I looked for a crystal among 10 crystals of space group P4/nmm with a density of 8.93 g/cm³, give or take 0.20 g/cm³. Each candidate was calculated in turn with PBE in the unnamed code.

The table below lists the mean atomic mass of each candidate, which was already known.

```
candidate  mean atomic mass (u)
ScHfN2                    62.87
YClO                      46.79
ZnGeO2                    42.50
YInN2                     57.94
DyTiSi                    79.48
ScClO                     32.13
ZrNiP2                    52.97
BiHS                      80.68
ZrIrP2                    86.35
LaClO                     63.45
```

Earlier results for crystals of space group P4/nmm show that those with a higher mean atomic mass mostly have a higher density. I used this to guide the choice.

The search starts at ScClO, whose density is 2.87 g/cm³.

Since the result is below the target, I picked ZrIrP2, with a higher mean atomic mass of 86.35 u. Its result is 8.90 g/cm³.

This crystal fits the target within the tolerance, and I stopped the search after two runs.